This search goes through 9 crystals of two elements to find a volume per atom of 17.2 Å³, within 0.7 Å³. We calculate the volume per atom with r2SCAN+rVV10 in the unnamed plane-wave code for one crystal at a time. For every candidate, we already know the mean atomic mass, listed here:

```
candidate,structure,mean atomic mass (u)
SnO,litharge,67.35
CuF2,CdCl2 type,33.85
NaF,P6_3/mmc,20.99
ZrS2,CdI2 type,51.78
PbSe,rock salt,143.09
InSe,P6_3/mmc,96.90
MgH2,rutile,8.77
MoS2,fluorite,53.36
InP,zinc blende,72.90
```

Among crystals of two elements, a higher mean atomic mass mostly goes with a larger volume per atom, as earlier results show. The search uses this to choose its candidates.

The search starts with InP, whose volume per atom comes out as 25.5 Å³. This is too high, so the next candidate has a lower mean atomic mass: NaF, with 20.99 u. It gives 14.6 Å³. A linear estimate from the last two results points to a mean atomic mass near 33.37 u. The closest remaining candidate is CuF2 (33.85 u), which yields 11.2 Å³. CuF2 does not follow the rule of thumb: its result lies further from the target, so more than the mean atomic mass matters. A higher mean atomic mass should raise the value, so we try MoS2 (53.36 u) and find 16.7 Å³. That matches the target of 17.2 Å³, and the search stops after four runs.